For CaPd5 (P6/mmm), the biaxial strain in the (0001) plane giving an in-plane stress of 3.465 GPa within 0.400 GPa is located with PBEsol calculations in the unnamed plane-wave code. Computations were restricted to -1.6, -0.8, +0.8 and +1.6 %.

The first run, at -0.8 %, gives -1.902 GPa. +0.8 % is chosen next because the value is too low and more stretching needs more tensile stress. It gives 1.742 GPa. A linear estimate from the last two runs puts the target at about +1.56 %. The nearest setting available is +1.6 %, which gives 3.346 GPa. This meets the target within tolerance, which ends the search.